The task is to find the pressure at which Nb3Si (Pm-3n) has a density of 7.58 g/cm³. A deviation of 0.02 g/cm³ is allowed. Each run is a calculation with PBE, done in CP2K. A calculation is possible at 0, 2, 4, 6 and 8 GPa, but at no other setting.

At 4 GPa, the first calculation gives 7.73 g/cm³. The value so far is too high. We know that pressure raises the density. So the next setting is 2 GPa, on the side this points to. It gives 7.65 g/cm³. The last two runs define a straight line. On it, the target lies at roughly 0.2 GPa. The closest setting we can use is 0 GPa, which gives 7.57 g/cm³. At 0 GPa we get 7.57 g/cm³. This is close enough to 7.58 g/cm³. In total we made three runs.